## Finding the strain along [100] under uniaxial stress at which Sc3Ta3Al2N2 (Amm2) reaches a set density

The task is to find the strain along [100] under uniaxial stress at which Sc3Ta3Al2N2 (Amm2) has a density of 7.940 g/cm³, within 0.005 g/cm³. The runs use MACE-MPA-0 in MACE 0.3.16. Results can be obtained for 0, +1, +2 and +3 %, and for no other settings.

Run one is made at +3 % and gives 7.871 g/cm³. Here the value is too low. It is known that stretching a crystal usually lowers its density, so +2 % is chosen next. The run gives 7.909 g/cm³. Drawing a straight line through the last two results puts the target at about +1.2 %, so +1 % is run next and gives 7.943 g/cm³. Here the result meets the target of 7.940 g/cm³ within the tolerance, and the search is finished.